Calculations with r2SCAN in VASP 6.6.1 were run for NbVCN (P3m1) to find the biaxial strain in the (0001) plane giving a strain normal to the plane of 0.73 %, within 0.10 %. Runs could be carried out only at -3, -1.5, +1.5 and +3 %.

A first run was made at +1.5 %. It gave −0.70 %. The result was too low, and it is known that a crystal that is stretched in a plane usually gets thinner across it. The search therefore moved to −1.5 %, which gave 0.72 %. The value fell within the tolerance around the target of 0.73 %, which ended the search.